Search over strain along [100] under uniaxial stress for the band gap of AlGaO3 (C2/m)

Target: a band gap of 6.090 eV for AlGaO3 (C2/m), to within 0.004 eV. Variable: strain along [100] under uniaxial stress. Calculations: GLLB-SC, GPAW. Lattice parameters and atomic positions come from an earlier relaxation with PBEsol. Calculations are available only at -1.6, -0.8, 0, +0.8 and +1.6 %.

Run 1: 0 %, result 6.123 eV. Too high, and with a single point the direction is undetermined. A second run at +0.8 % yields 6.100 eV. The last step went in the right direction but not far enough. The next run, at +1.6 %, gives 6.079 eV. The target 6.090 eV lies between the results for +0.8 % and +1.6 %, which are adjacent settings. Neither is within the tolerance. Of the two, +0.8 % is closer (6.100 eV). A straight line between them gives about +1.18 % for the target.